### Searching crystals of space group Pm for a given volume per atom

Which of 10 crystals of space group Pm has a volume per atom of 11.8 Å³, within 0.6 Å³? The volume per atom is calculated with MACE-MPA-0 in MACE, one candidate at a time. The following table gives the known mean atomic mass of every candidate.

```
candidate     mean atomic mass (u)
Ge4Bi3SbTe10                   129
Ta2W2Si7Ge                      83
Si10SnC                         34
Al7BSb4As4                      62
Ni4Pt4Ge3Sn5                   114
PdPtIr2Si4                     100
Mn3RuO8                         33
MnFe4Ni3Pt2                     84
Be2AlGa3O8                      27
Zn3CdSn2O8                      48
```

Earlier results for crystals of space group Pm show that those with a higher mean atomic mass mostly have a larger volume per atom. This guides the choice of candidates.

The search begins with MnFe4Ni3Pt2, and the result is 12.8 Å³.

The value is too high. Moving to a lower mean atomic mass, we calculate Ta2W2Si7Ge, whose mean atomic mass is 83 u, and obtain 14.1 Å³.

The rule of thumb fails for Ta2W2Si7Ge, whose result moved away from the target. The mean atomic mass is a guide, not a complete description, and further candidates are needed. A candidate with a lower mean atomic mass should bring the value down. The next one is Al7BSb4As4, whose mean atomic mass is 62 u, and it gives 25.3 Å³.

Against the rule of thumb, Al7BSb4As4 lies further from the target than the previous candidate. Factors other than the mean atomic mass also play a part. The search continues. Since the value exceeds the target, we turn to a crystal with a lower mean atomic mass, Be2AlGa3O8 (27 u). Its result is 11.4 Å³.

The search ends here after four runs: this crystal meets the target.